**Finding the biaxial strain in the (0001) plane that gives AlFe2BiO6 (R3) a chosen maximum atomic spin moment**

At what biaxial strain in the (0001) plane does the maximum atomic spin moment of AlFe2BiO6 (R3) reach 3.668 μB, to within 0.005 μB? We answer this with calculations using PBE in VASP. The choice is restricted to -4.5, -3, -1.5 and 0 %, since these are the only settings at which a run can be made.

Starting at 0 %, we find 3.719 μB. An extreme setting was used first, and it produced a value above what we want. The search can only go one way from there. The next run, with -1.5 %, gives 3.697 μB. A linear estimate from the last two runs puts the target near -3.5 %. The nearest setting we can use is -3 %, and it gives 3.666 μB. This meets the tolerance, and no further runs are needed.